Among 10 crystals of space group Cm that contain nitrogen, I look for one with a transverse speed of sound of 3.78 km/s, within 0.10 km/s, calculating one candidate at a time with PET-MAD-S 1.6 in UPET 0.3.1.

The table below lists the volume per atom of each candidate from earlier calculations.

| candidate | volume per atom (Å³) |
|---|---|
| InB5N6 | 7.9 |
| Al2GaIn3N6 | 12.9 |
| Al3Ga2InP5N | 19.3 |
| Sc6AlInN8 | 11.1 |
| In6PN5 | 17.0 |
| Al3GaPN3 | 12.7 |
| In3SbAsN | 25.2 |
| NbV3N5 | 9.9 |
| Al3GaIn2N6 | 12.1 |
| TaWCN | 10.7 |

For crystals of space group Cm that contain nitrogen, earlier results show the transverse speed of sound mostly falling as the volume per atom rises. I use this to pick the next candidate.

My first calculation is for Al3Ga2InP5N and gives 3.66 km/s. The result falls short, so a crystal with a smaller volume per atom comes next. For Al2GaIn3N6 (12.9 Å³) I get 3.80 km/s. This meets the target 3.78 km/s within the tolerance, and the search ends with this crystal.